The task is to find, among 14 crystals that contain indium, a crystal whose effective electron mass is 0.214 mₑ, allowing a deviation of 0.010 mₑ. We calculate the candidates one after another with PBEsol in GPAW. All structures had been relaxed beforehand, using PBE. For each candidate, the minimum direct gap is known from earlier calculations and is shown below.

```
candidate	minimum direct gap (eV)
AlGaInP3 (P3m1)	1.0
AlInP2 (P3m1)	1.1
ScGa2InO6 (P-3m1)	2.0
AlInCu2Se4 (P-3m1)	0.5
LuInO3 (R32)	2.2
InB3O6 (C2)	3.4
GaIn2BiSe6 (R3)	0.9
InHO2 (Pmn2_1)	1.7
InB2P3 (R3)	0.7
YInSi2O7 (C2)	3.4
AlInO3 (R3m)	2.2
YIn4N5 (I4/m)	0.6
Al2Ga3InP6 (Cm)	1.2
Y3Al3In2N8 (Cm)	1.4
```

To choose among the candidates, we can draw on earlier results for crystals that contain indium. In these, crystals with a larger minimum direct gap mostly have a larger effective electron mass.

A first calculation is made for ScGa2InO6. The result is 0.278 mₑ. This is too high, so we next choose a crystal with a smaller minimum direct gap: InHO2, whose minimum direct gap is 1.7 eV. It gives 0.220 mₑ. Since the value lies within the tolerance, this is the crystal we set out to find. In total the search required two runs.